Finding the pressure that gives CoPd (R-3m) a prescribed lattice parameter c

Calculations with PBEsol in VASP are used to determine the pressure at which the lattice parameter c of CoPd (R-3m) equals 12.593 Å, within 0.006 Å. Only a limited set of settings is available for the calculations, namely 0, 1.5, 3, 4.5 and 6 GPa.

A first run is made at 0 GPa, and a value of 12.682 Å is obtained. The next setting is fixed by the observation that pressure usually shortens the lattice parameters. As the present value is too high, the run is made at 3 GPa. It gives 12.623 Å. The linear estimate from the last two runs is about 4.5 GPa. Since 4.5 GPa is the nearest available setting, it is chosen, and it gives 12.596 Å. This value is accepted, as it lies within the tolerance of the target.